On the choice of strain along [100] under uniaxial stress that gives W5Mo (Cmmm) a desired volume per atom

The question here is at which strain along [100] under uniaxial stress the volume per atom of W5Mo (Cmmm) reaches 15.91 Å³, within 0.01 Å³, and calculations with PBE in the unnamed code are used to answer it. At our disposal are runs at the settings -3, -2, -1 and 0 % and at no others, and it is within this set that the answer has to be found.

We begin at 0 %, where the calculation gives 16.08 Å³. It is known that stretching a crystal usually gives it more volume. With the current value too high, this fixes the side on which the search must continue, and the run with −2 % returned 15.94 Å³.

The change was in the right direction but fell short, and a run at −3 %, further along, gives 15.87 Å³. No available setting gives a result within the tolerance. The target 15.91 Å³ falls between the results for the neighbouring settings −3 % and −2 %, yet both remain too far from it. Of these, −2 % comes closest, at 15.94 Å³. Interpolating linearly between them, the target would be reached near −2.4 %.